# Adjusting the strain along [010] under uniaxial stress to bring AlCuAgPt (Pmmm) to a target Fermi velocity

At what strain along [010] under uniaxial stress does the Fermi velocity of AlCuAgPt (Pmmm) reach 7.31 ×10⁵ m/s, within 0.01 ×10⁵ m/s? To be settled by PBEsol calculations in FLEUR. Before these runs the structures were relaxed with a different method, r2SCAN. Possible settings for the runs: -1.6, -0.8, 0, +0.8 and +1.6 % only.

Began at 0 % and got 7.20 ×10⁵ m/s.

Too low so far, and one run does not show which way to move. Second run at +1.6 %: 7.31 ×10⁵ m/s. This is close enough to 7.31 ×10⁵ m/s, so the search ends here, after two runs.